Which of 13 crystals that contain molybdenum has a transverse speed of sound of 2.997 km/s, within 0.040 km/s? I worked through them one at a time with r2SCAN calculations in the unnamed plane-wave code.

Earlier calculations give the volume per atom of each candidate, listed in the table below.

\begin{tabular}{lrr}
\hline
candidate & structure & volume per atom (Å³) \\
\hline
Ti2RuMo & P4/mmm & 15.040 \\
MoN & WC type & 10.074 \\
MoSb & CsCl type & 18.027 \\
NbMo2 & CdI2 type & 16.309 \\
TiNbMo2 & Cmmm & 16.242 \\
Ta2MoN3 & P-6m2 & 10.563 \\
HfMoN & P3m1 & 13.688 \\
TiMo2 & I4/mmm & 15.696 \\
TaRuWMo & F-43m & 15.664 \\
Al5AgWMo & P4/mmm & 15.274 \\
WMoC & Pmn2\_1 & 12.411 \\
TaWMoN3 & P3m1 & 10.363 \\
WMoB & P3m1 & 12.857 \\
\hline
\end{tabular}

Earlier results for crystals that contain molybdenum suggest that the transverse speed of sound is mostly lower when the volume per atom is larger. That guided my choice. First I calculated MoN and got 4.438 km/s. With the value too high, the next candidate is NbMo2, with a larger volume per atom (16.309 Å³). It yields 3.176 km/s. Fitting a straight line to the last two results, the target should be at a volume per atom of roughly 17.193 Å³. The closest remaining candidate is MoSb (18.027 Å³), which gives 3.016 km/s. So this is the crystal I was looking for.